This entry determines, by calculations with Vashishta in LAMMPS, the pressure that brings the lattice parameter c of SiC (R3m) to 60.194 Å within 0.030 Å. Results can be obtained at 0, 1.5, 3 and 6 GPa and at no other setting.

At 0 GPa, the starting point, the result is 60.384 Å. The last value was too high, and pressure usually shortens the lattice parameters. Accordingly, 1.5 GPa is tried next and yields 60.248 Å. Further along in the same direction, at 3 GPa, the result is 60.111 Å. Between the adjacent settings 1.5 GPa and 3 GPa the result passes through the target of 60.194 Å, but neither value is within the tolerance. The best available is 1.5 GPa, at 60.248 Å. By linear interpolation the target would be reached at about 2.1 GPa.

For reference, the runs are set out below in the order in which they were made.

<table>
<tr><th>pressure (GPa)</th><th>c (Å)</th></tr>
<tr><td>0</td><td>60.384</td></tr>
<tr><td>1.5</td><td>60.248</td></tr>
<tr><td>3</td><td>60.111</td></tr>
</table>